### Screening crystals that contain aluminium for a target Fermi velocity

This study searches among 10 crystals that contain aluminium for one with a Fermi velocity of 8.9 ×10⁵ m/s, to within 0.3 ×10⁵ m/s, calculating candidates one by one with PBE in GPAW 26.7.0.

For each candidate, the volume per atom has been computed before. The following table lists these values.

| candidate | volume per atom (Å³) |
|---|---|
| Al2Cu (Immm) | 14.78 |
| AlInSbAs (R3m) | 29.64 |
| AlFeCo2 (P4/mmm) | 11.71 |
| TiAl3 (I4/mmm) | 15.94 |
| AlTl3 (P-6m2) | 28.08 |
| AlIn3 (P-6m2) | 24.94 |
| Al3Ni (I4/mmm) | 14.26 |
| AlCo2Ni (I4/mmm) | 11.47 |
| AlInTe2 (R-3m) | 28.98 |
| TiTaAlC (R3m) | 14.33 |

Previous work on crystals that contain aluminium indicates that a larger volume per atom usually accompanies a higher Fermi velocity. This relation helps decide which candidate to try next.

The search starts with TiTaAlC. Its calculated Fermi velocity is 3.6 ×10⁵ m/s. To raise the value toward the target, we move to a larger volume per atom with AlTl3, whose volume per atom is 28.08 Å³. Its result is 8.7 ×10⁵ m/s. Its result matches the target of 8.9 ×10⁵ m/s within the tolerance, so the search stops after two runs with this crystal.